We used VASP with PBEsol to work out which pressure gave Ga2O3 (R-3c) a band gap of 2.74 eV, allowing 0.01 eV either way. Only the settings 0, 1.5, 3 and 6 GPa are admissible for the calculations.

We opened with a run at 0 GPa. It returned 2.67 eV.

That first run, at the outermost setting, gave a value that was too low. Nothing lay past it, so we went the other way to 1.5 GPa, and the result was 2.74 eV.

That fell inside the tolerance, and we were done after two runs.